Among 12 crystals that contain sulfur, one with a minimum direct gap of 2.84 eV within 0.10 eV is sought. Candidates are calculated one after another using PBE0 in VASP 6.6.1. A relaxation with r2SCAN preceded these calculations and supplied the crystal structures.

The candidates and their previously known mean atomic mass are as follows.

```
candidate           mean atomic mass (u)
Cu2PbS2 (I4/mmm)                   79.68
CdCu2GeS4 (Pmn2_1)                 55.05
Zn2CdS3 (I-4m2)                    56.56
Li2CdGeS4 (Pmn2_1)                 40.90
AlAuS2 (P6_3/mmc)                  72.02
CdS (wurtzite)                     72.23
Be4CdS5 (R3m)                      30.88
ZnAg2SnS4 (Ama2)                   66.01
MgZn4S5 (R3m)                      44.61
Zn5Te2Se2S (Imm2)                  77.21
Cd5Te2Se2S (Imm2)                 100.73
HgS (wurtzite)                    116.33
```

For crystals that contain sulfur, previous results show a smaller minimum direct gap in most cases where the mean atomic mass is higher. This relation directs the search. Calculated first, MgZn4S5 has a minimum direct gap of 4.15 eV. This is too high, so a crystal with a higher mean atomic mass is taken next: Zn5Te2Se2S, whose mean atomic mass is 77.21 u. It gives 2.64 eV. A straight line through the last two results places the target at a mean atomic mass of about 72.89 u. Of the remaining candidates, CdS comes closest (72.23 u) and gives 2.87 eV. This crystal thus meets the target of 2.84 eV within the tolerance and ends the search after three runs.